Which of the films with (110) faces reaches the target electron affinity

Which of 11 films with (110) faces reaches an electron affinity of 4.1 eV within 0.1 eV? We answer this by calculating each candidate in turn with PBE in GPAW. We take the crystal structures as relaxed with PBEsol and do not relax them again. The table below lists the band gap of every candidate from earlier calculations.

| candidate | crystal structure | film | band gap (eV) |
|---|---|---|---|
| BeSnP2(110) | I-42d | 9.5 Å | 0.46 |
| TiS2(110) | I-42d | 9.5 Å | 1.22 |
| Sn(110) | diamond | 11.6 Å, H-capped | 0.35 |
| AlCuTe2(110) | I-42d | 8.5 Å | 0.87 |
| ZrSiO4(110) | I4_1/amd | 9.4 Å | 4.30 |
| NbP(110) | I4_1md | 8.2 Å | 0.00 |
| Na2PS3(110) | C2/m | 11.1 Å | 2.86 |
| NaCl(110) | rock salt | 4.0 Å | 4.50 |
| BC2N(110) | P222_1 | 7.7 Å | 0.67 |
| Li2GeO3(110) | Cmc2_1 | 4.8 Å | 3.46 |
| GaAs(110) | zinc blende | 10.0 Å | 0.80 |

The choice follows a trend in earlier results for films with (110) faces: a larger band gap usually comes with a smaller electron affinity.

For Li2GeO3(110), the first candidate, we obtain an electron affinity of 2.4 eV. Too low. The next candidate, AlCuTe2(110), has a smaller band gap (0.87 eV) and yields 3.9 eV. A linear estimate from the last two results suggests a band gap of about 0.52 eV. Among those left, BeSnP2(110) is nearest, at 0.46 eV. Its result is 4.7 eV. A linear estimate from the last two results suggests a band gap of about 0.77 eV. Among those left, GaAs(110) is closest with 0.80 eV. Its result is 4.0 eV. The search therefore ends with this crystal after four runs.